The target is a volume per atom of 24.506 Å³, within 0.700 Å³. There are 13 crystals that contain tin to choose from. Each is calculated in turn with MACE-MPA-0 in MACE. All candidates have a known mean atomic mass. The table gives these values.

| candidate | structure | mean atomic mass (u) |
|---|---|---|
| La2AgAu4Sn | R-3m | 161.5 |
| NiCuPdSn | F-43m | 86.8 |
| Ta4GeSnC4 | Imm2 | 96.3 |
| Cu5SnO6 | P3m1 | 44.4 |
| NiRh2Sn | Heusler | 95.8 |
| Mg3SnO4 | Cm | 32.0 |
| CuSnSb2 | Heusler | 106.4 |
| K2SnI6 | P4/mnc | 106.5 |
| Sn5Te2Se3 | R-3m | 108.6 |
| Ti2SnPbSe6 | P4/mmm | 89.5 |
| SrNbCrSnO6 | F-43m | 44.7 |
| Zr2TiSnO8 | I-42m | 39.8 |
| HfAl2SnO6 | P4/mmm | 44.7 |

For crystals that contain tin, earlier results link the mean atomic mass and the volume per atom. A higher mean atomic mass mostly means a larger volume per atom. The choice of candidates follows this rule. HfAl2SnO6 is the first candidate. It gives 10.362 Å³. Since the value is too low, we move to a higher mean atomic mass. The candidate is NiRh2Sn (95.8 u), which gives 14.739 Å³. This is too low, so the next candidate has a higher mean atomic mass: Sn5Te2Se3, with 108.6 u. It gives 29.564 Å³. A straight line through the last two points suggests a mean atomic mass of about 104.2 u. The candidate left that comes nearest is CuSnSb2, with 106.4 u. It gives 23.853 Å³. This crystal is the one we looked for. The search ends here.